To find the pressure at which ZrSiO4 (R-3m) has a minimum direct gap of 3.845 eV (within 0.010 eV), I ran a series of PBE calculations with Quantum ESPRESSO. We can run the calculation at 0, 2, 4 and 6 GPa and at no other setting.

The search begins at 0 GPa, which gives 3.938 eV. The first run used the setting at the very end of the range, and its result was too high, so the search continued with the settings on the only side left, beginning with 4 GPa. It gave 3.762 eV.

From a straight line through the last two runs, the target should be met at around 2.1 GPa. The closest setting is 2 GPa, and it gives 3.850 eV. That falls within the tolerance, so no further runs are needed.